The goal is a density of 12.512 g/cm³, within 0.400 g/cm³, found among 15 crystals of space group Fmm2. The density of each candidate is calculated in turn with r2SCAN in VASP.

The candidates and their known mean atomic mass are as follows.

| candidate | mean atomic mass (u) |
|---|---|
| Ga2In2Te3Se | 103.9 |
| LuYCl3F3 | 53.4 |
| Rb2Pt3Se2S2 | 108.7 |
| CsRbPt3S4 | 103.5 |
| Si3CO8 | 18.7 |
| Fe3Ni4Ir2 | 87.4 |
| Nb4C3N | 52.7 |
| ZnCu2GeSe2S2 | 60.9 |
| Ba3Ti2O7 | 51.6 |
| Cu2HgSnTe4 | 119.6 |
| K2HgSnTe2S2 | 89.6 |
| Ga4TeSeS2 | 68.7 |
| Ta10Si3Ge3 | 132.0 |
| In2CdSnAs2P2 | 84.1 |
| Be6BiAsP2 | 40.0 |

We can use a trend seen before in crystals of space group Fmm2: a higher mean atomic mass mostly comes with a higher density. It points to the next candidate.

The first candidate is In2CdSnAs2P2. Its density comes out at 5.172 g/cm³.

Since the result is too low, we turn to Ta10Si3Ge3, which has a higher mean atomic mass (132.0 u). It gives 13.532 g/cm³.

The linear estimate is a mean atomic mass of about 126.2 u. Cu2HgSnTe4, whose mean atomic mass is 119.6 u, comes nearest and gives 6.554 g/cm³.

After three runs, nothing fits. Judging from the results and the search rule, the mean atomic mass we need should lie between 119.6 u and 132.0 u, and no candidate left to try has a value there. Nearest was Ta10Si3Ge3, with 13.532 g/cm³.